### Going through crystals with the half-Heusler structure that contain tin to match a Young's modulus

The goal is to find, among 10 crystals with the half-Heusler structure that contain tin, one with a Young's modulus of 36.1 GPa to within 4.0 GPa. We compute the Young's modulus candidate by candidate, using PET-MAD-S 1.6 in UPET.

So we start from what earlier calculations give for the volume per atom of each candidate:

```
candidate	volume per atom (Å³)
LiAlSn	22.041
TiPdSn	19.627
ScAuSn	22.489
ZrPdSn	21.371
ScCuSn	19.824
KInSn	33.607
HfPdSn	21.009
LiScSn	20.935
InPtSn	22.061
SnNF	11.774
```

We can lean on earlier results here. For crystals with the half-Heusler structure that contain tin, a larger volume per atom mostly comes with a lower Young's modulus.

Starting with SnNF, we get a Young's modulus of 167.0 GPa. That is too high, so a crystal with a larger volume per atom comes next: ScAuSn, with a volume per atom of 22.489 Å³. It gives 113.8 GPa. The value is too high. A crystal with a larger volume per atom is taken next, KInSn (33.607 Å³), and gives 35.2 GPa. This is the crystal that meets 36.1 GPa, and we stop.